Target shear modulus within crystals of space group R3m

Which of 13 crystals of space group R3m has a shear modulus of 20.39 GPa, within 3.00 GPa? The shear modulus is calculated with SevenNet-0 in SevenNet, one candidate at a time. Candidates and their volume per atom, known from earlier calculations:

| candidate | volume per atom (Å³) |
|---|---|
| Ga7As2P5 | 21.58 |
| MgZnCd2Se4 | 27.56 |
| ZrHfPb2O6 | 14.96 |
| Ge9Pb | 25.79 |
| AlGaIn3P5 | 24.11 |
| In7Au4Sb | 25.24 |
| Ga5SbAs2P2 | 23.53 |
| Hf2Ti2TaN5 | 10.68 |
| Ga4InN5 | 12.56 |
| Ti5Pt5Si2Ge3 | 17.60 |
| B2PN | 8.74 |
| BaZrNi2Sb2 | 24.82 |
| AlCuO2 | 11.31 |

The choice is guided by earlier results for crystals of space group R3m: where the volume per atom is larger, the shear modulus is mostly lower.

The search starts with Ga4InN5, which gives 73.53 GPa. Above the target. A larger volume per atom is tried with Ge9Pb (25.79 Å³), which gives 9.31 GPa. The last two results, on a straight line, call for a volume per atom near 23.51 Å³. Ga5SbAs2P2 comes closest with 23.53 Å³ and gives 24.79 GPa. On a straight line through the last two points, the target lies near a volume per atom of 24.17 Å³. AlGaIn3P5 (24.11 Å³) is nearest and yields 27.87 GPa. For AlGaIn3P5, the result moved away from the target. Volume per atom does not tell the whole story, so the search continues. Because the result is too high, In7Au4Sb is calculated next. Its volume per atom of 25.24 Å³ is larger, and it yields 6.01 GPa. Joining the last two results by a straight line points to a volume per atom of about 24.50 Å³. Among the rest, BaZrNi2Sb2, at 24.82 Å³, is closest. Its result is 21.92 GPa. With this result the search is complete: this crystal meets 20.39 GPa.